At which biaxial strain in the (001) plane does the effective hole mass of BaTiO3 (C222_1) reach 1.747 mₑ, within 0.010 mₑ? Calculations with PBEsol in Quantum ESPRESSO should answer this. Calculations can be done at 0, +0.8, +1.6 and +2.4 % and at no other setting.

The first run, at +2.4 %, gives 1.707 mₑ.

Too low on the first run, at the edge of the range. Only one direction is left to search. With +1.6 %, the result is 1.742 mₑ. Good enough. The search is finished.